At which pressure does the maximum zone-centre phonon frequency without LO shift of TlBiS2 (R-3m) reach 239 cm⁻¹, within 1 cm⁻¹? I ran PBEsol calculations in VASP to find out. The settings we could run are 0, 2, 4 and 6 GPa. Nothing in between was computed.

Starting at 0 GPa gives 237 cm⁻¹.
First run: an extreme setting, and the value is too low. There is nothing further out in that direction, so the search moves the other way. 2 GPa gives 243 cm⁻¹.
The target of 239 cm⁻¹ lies between the results for 0 GPa and 2 GPa, which are neighbouring settings, but neither result is within the tolerance. The closest is 0 GPa, with 237 cm⁻¹. A straight line between the two results reaches the target at about 0.7 GPa.